Calculations with r2SCAN in VASP, done one candidate at a time, are used to find which of 11 crystals of two elements has a reflectance at 589 nm of 27 % within 3 %. Below, the band gap of each candidate is given as found in earlier calculations.

| candidate | band gap (eV) |
|---|---|
| GeO2 (Pbca) | 2.8 |
| SiO2 (P3_221) | 6.6 |
| ZrN (rock salt) | 0.0 |
| In3Os (P4_2/mnm) | 0.6 |
| Ag3Sn (Imm2) | 0.0 |
| In2O3 (R-3c) | 1.8 |
| MgP4 (P2_1/c) | 0.8 |
| BP (zinc blende) | 1.4 |
| SiN2 (Pa-3) | 5.8 |
| IrPb (NiAs type) | 0.0 |
| TiIr (CsCl type) | 0.0 |

Among crystals of two elements, a larger band gap has mostly gone with a lower reflectance at 589 nm in earlier results, and the search uses this to choose.

The first candidate is SiO2, with a reflectance at 589 nm of 5 %. With the result too low, SiN2 is chosen for its smaller band gap of 5.8 eV. It returns 15 %. Since the result falls short of the target, GeO2 follows, its band gap being smaller at 2.8 eV. The result is 11 %. The rule of thumb fails for GeO2, whose result moved away from the target. The search continues with this in mind, as band gap is not all that matters. With the result too low, BP is chosen for its smaller band gap of 1.4 eV. It returns 27 %. The search ends here, since this crystal meets the target of 27 %.